# Finding the pressure that gives LaVO4 (I4_1/amd) a chosen static permittivity

At which pressure does the static permittivity of LaVO4 (I4_1/amd) come to 11.64, within 0.04? The following runs with r2SCAN in the unnamed code settle this. In this workflow the setting can take the values 0, 1.5, 3 and 4.5 GPa and nothing in between.

At 0 GPa, the first calculation gives 11.96. With the first result too high and the first setting already at the edge of the range, there is only one direction left to search. Running 3 GPa next gives 11.38. Drawing a straight line through the last two results, we expect the target near 1.7 GPa. We run the closest available setting, 1.5 GPa, and get 11.64. Since this is close enough to 11.64, within the tolerance, no further runs are needed. The search took three runs in total.

The table below lists every run described above, in the order in which it was made.

```json
[
  {"pressure (GPa)": 0, "static relative permittivity": 11.96},
  {"pressure (GPa)": 3, "static relative permittivity": 11.38},
  {"pressure (GPa)": 1.5, "static relative permittivity": 11.64}
]
```